Calculations with SevenNet-0 in SevenNet were used to find at which thickness of a film with (11-20) faces the mean nearest-neighbour distance of Ta2CS (R-3m) came to 2.227 Å, within 0.002 Å. At no setting other than 4.9, 8.1, 11.3 and 14.6 Å was a run possible.

A first calculation at 8.1 Å yielded 2.239 Å. With the result too high and no direction yet known, the next run was placed at 11.3 Å. It gave 2.249 Å. With the change in the wrong direction, the search went to the other side, to 4.9 Å. The result was 2.228 Å. This lay within the tolerance, and no further settings were tried.